This memo reports a search among 12 films that contain nitrogen for one with a minimum direct gap of 0.71 eV, to within 0.09 eV. Candidates are calculated one after another with PBEsol using Quantum ESPRESSO 7.5. Earlier calculations give the mean nearest-neighbour distance for every candidate, as listed below.

| candidate | crystal structure | film | mean nearest-neighbour distance (Å) |
|---|---|---|---|
| ZnSiN2(010) | Pna2_1 | 12.5 Å | 1.7862 |
| Sc3AlInN5(010) | Imm2 | 9.0 Å | 2.1523 |
| Zn2NCl(010) | Pna2_1 | 3.6 Å | 1.9294 |
| BN(110) | zinc blende | 14.0 Å | 1.5337 |
| ZrBN2Cl(100) | I-4m2 | 3.9 Å | 1.6468 |
| ScAlN2(10-10) | R-3m | 5.3 Å | 1.9014 |
| GaBN2(11-20) | R3m | 4.3 Å | 1.5870 |
| ScGaN2(100) | Pmn2_1 | 10.0 Å | 1.9415 |
| Y2Sc2InN5(110) | I4mm | 4.7 Å | 2.1893 |
| Al2GaN3(010) | Imm2 | 18.7 Å | 1.8804 |
| Li2CN2(100) | I4/mmm | 5.5 Å | 1.5372 |
| Ga5In3Bi2N10(11-20) | – | 8 Å, Bi at the surface | 1.9685 |

For films that contain nitrogen, earlier results link a larger mean nearest-neighbour distance to a smaller minimum direct gap in most cases. The choice of candidates follows that trend. The first candidate is Zn2NCl(010), and its minimum direct gap comes out as 2.15 eV. The value is above target. A larger mean nearest-neighbour distance should help, so Y2Sc2InN5(110) (mean nearest-neighbour distance 2.1893 Å) was run next and gives 0.64 eV. At 0.64 eV, Y2Sc2InN5(110) satisfies the target in two runs.